This report tracks a search: we vary the pressure for Rh (fcc) until its Fermi velocity reaches 6.635 ×10⁵ m/s within 0.020 ×10⁵ m/s, calculating with r2SCAN in GPAW. At present the workflow accepts just the settings 0, 5, 10 and 15 GPa.

The first result is 6.197 ×10⁵ m/s, at 0 GPa. At the outermost setting the first run gives a value that is too low. The remaining candidates all lie on one side, and the next run, with 5 GPa, gives 6.353 ×10⁵ m/s. A straight line through the last two runs reaches the target at about 14.0 GPa. The nearest available setting is 15 GPa, and it gives 6.639 ×10⁵ m/s. The value is close enough to 6.635 ×10⁵ m/s, so no further runs follow.